To find the strain along [100] under uniaxial stress at which W2TeS3 (Pmc2_1) attains a minimum direct gap of 1.33 eV, within 0.01 eV, we performed a series of r2SCAN+rVV10 calculations with VASP. Prior to these calculations, the crystal structures were relaxed with PBE+D3(BJ). Since runs are possible only at -3.6, -2.4, -1.2 and 0 %, the answer is restricted to these values.

The search started from 0 %, which gives a value of 1.35 eV. With the first run at the edge of the range giving too high a value, the search could continue in one direction only, and the run at -1.2 % then gave 1.33 eV. This is close enough to the target of 1.33 eV to fall within the tolerance, which ended the search.